## Which of the crystals of three elements has the wanted band gap

This search goes through 14 crystals of three elements to find one whose band gap is 2.41 eV, within 0.10 eV. Candidates are run one at a time with PBE+D3(BJ) in CP2K.

For every candidate, the mean atomic mass is known beforehand and given below.

```
candidate         mean atomic mass (u)
LiHO (Cmcm)                       7.98
In4Bi3Sb (I4mm)                 151.00
In4SbP3 (I-42m)                  84.25
In2SeS (P3m1)                    85.17
GaInP2 (P-4m2)                   61.62
GaInP2 (R3m)                     61.62
GaInAs2 (Pm)                     83.60
GaInSe3 (R-3)                    84.29
Al4SbAs3 (Pmm2)                  56.81
CsAgCl2 (P4/nmm)                 77.92
SiGeO4 (I4_1md)                  27.45
AlGa2N3 (P6_3mc)                 34.74
GaAlAs2 (Pm)                     61.64
Si3GeSn2 (Imm2)                  65.72
```

For crystals of three elements, earlier results suggest that the band gap is mostly smaller when the mean atomic mass is higher. The choice of candidates follows this trend.

1. For the first candidate, In4SbP3, the calculation gives 0.15 eV.
2. Too low, so we choose a lower mean atomic mass. The next candidate is SiGeO4 (27.45 u), which gives 2.59 eV.
3. Drawing a straight line through the last two results, we expect the target near a mean atomic mass of 31.64 u. The closest remaining candidate is AlGa2N3 at 34.74 u, which gives 2.42 eV.

This is the crystal the search was looking for.